This memo tracks a search: for GaAlAs2 (P-4m2), what biaxial strain in the (110) plane brings the volume per atom to 22.544 Å³ within 0.040 Å³? Each run uses GFN1-xTB in tblite 0.8.0. For this study, runs are limited to -1.2, 0, +1.2 and +2.4 %, with nothing in between.

We start at 0 % and get 22.809 Å³.

So far the result is too high. We know that stretching a crystal usually gives it more volume, so that points to −1.2 % as the next setting. It gives 22.555 Å³.

That result is within the tolerance, which wraps up the search after two runs.